We look for the pressure that gives ReW2MoS8 (P-6m2) a lattice parameter a of 3.163 Å, to within 0.001 Å, using r2SCAN+D3(BJ) in VASP 6.6.1. The only settings we can calculate are 0, 0.5, 1, 1.5 and 2 GPa.

We begin with 0 GPa, which yields 3.180 Å. The current value is too high. Because pressure usually shortens the lattice parameters, the search continues with 1 GPa and gets 3.168 Å. A straight line through the last two runs reaches the target at about 1.42 GPa. The nearest available setting is 1.5 GPa, and it gives 3.163 Å. That is within the tolerance. The search takes three runs in total.

Here are the runs from this entry, in the order they ran.

\begin{tabular}{lr}
\hline
pressure (GPa) & a (Å) \\
\hline
0 & 3.180 \\
1 & 3.168 \\
1.5 & 3.163 \\
\hline
\end{tabular}